Among 11 crystals that contain aluminium, one with an effective electron mass of 0.740 mₑ (tolerance 0.020 mₑ) is sought. Each candidate is calculated in turn at the rVV10 level in VASP. Values of minimum direct gap for each candidate, from earlier calculations, are listed below.

| candidate | structure | minimum direct gap (eV) |
|---|---|---|
| Al2GaIn2N5 | R3m | 0.598 |
| AlB2N3 | Fmm2 | 3.646 |
| AlIn3P4 | Cm | 0.739 |
| ScAl2In2N5 | R3m | 0.937 |
| GaAl3N4 | P-43m | 3.216 |
| Al2PN | P-6m2 | 0.914 |
| AlBN2 | Amm2 | 2.562 |
| ScAl3N4 | P-43m | 3.699 |
| Al2In2BN5 | R3m | 0.581 |
| AlB2AsN2 | Cm | 1.407 |
| AlGa3P4 | Cm | 1.490 |

Earlier results for crystals that contain aluminium show that those with a larger minimum direct gap mostly have a larger effective electron mass. This guides the choice of candidates. For Al2In2BN5, the first candidate, the calculated effective electron mass is 0.159 mₑ. Below target. Next is AlB2N3, with a larger minimum direct gap (3.646 eV). Result: 0.647 mₑ. Too low. Moving to a larger minimum direct gap, the next run is ScAl3N4 (minimum direct gap 3.699 eV), with a result of 0.736 mₑ. The crystal therefore matches the target, and no further candidates are needed.